Adjusting the thickness of a film with (111) faces to set the surface energy of Mg3P2 (Pn-3m)

Let us ask at what thickness of a film with (111) faces the surface energy of Mg3P2 (Pn-3m) equals 0.489 J/m², allowing a tolerance of 0.002 J/m². The answer comes from calculations with r2SCAN, made in GPAW. Only a discrete set of settings can be examined here, namely 3.5, 6.9, 10.4 and 13.8 Å.

A first calculation at 10.4 Å yields 0.482 J/m². The result falls short of the target. One run cannot show the direction, so we try 6.9 Å as well and obtain 0.488 J/m². That is within the tolerance, and the search stops here.